The goal is the pressure at which TaNb4VN6 (P4/mmm) has a lattice parameter c of 12.904 Å, to within 0.006 Å. Each run uses PBEsol in VASP. Runs are possible only at 0, 2.5, 5 and 10 GPa.

The first setting tried is 0 GPa. It yields 13.030 Å.

The value so far is too high. Since pressure usually shortens the lattice parameters, the next setting is 5 GPa. It gives 12.963 Å.

A straight line through the last two results points to 9.4 GPa. The nearest setting we can use is 10 GPa. It gives 12.903 Å.

This is within the tolerance. The search ends.